Picking one of the crystals of space group P6_3mc by its effective hole mass

This section searches 11 crystals of space group P6_3mc for one with an effective hole mass of 0.168 mₑ. A deviation of 0.020 mₑ is allowed. Each candidate is calculated separately with LDA in CP2K. Earlier calculations provide the minimum direct gap of all candidates. These values are listed below.

| candidate | minimum direct gap (eV) |
|---|---|
| GaInSeS | 0.735 |
| CaInAsO | 0.769 |
| CaGaAsO | 1.681 |
| CaAlAsO | 2.504 |
| CdS | 0.892 |
| MoTeSe | 1.299 |
| MgS | 3.083 |
| Ga2TeSe | 0.311 |
| Al2SeS | 2.250 |
| YInCO | 1.255 |
| GaInS2 | 0.887 |

The choice of candidate follows earlier results. For crystals of space group P6_3mc, the minimum direct gap and the effective hole mass mostly rise together.

For the first run, I chose MgS. Its calculated effective hole mass is 0.662 mₑ. Since the value is too high, the search moves to a smaller minimum direct gap. The next candidate is MoTeSe, with 1.299 eV. It gives 0.968 mₑ. For MoTeSe, the value went further from the target. This does not fit the rule of thumb. The minimum direct gap alone does not decide the result. I continued the search. Since the value is too high, the search moves to a smaller minimum direct gap. The next candidate is Ga2TeSe, with 0.311 eV. It gives 0.154 mₑ. The target of 0.168 mₑ is met within the tolerance. The search over crystals took three runs.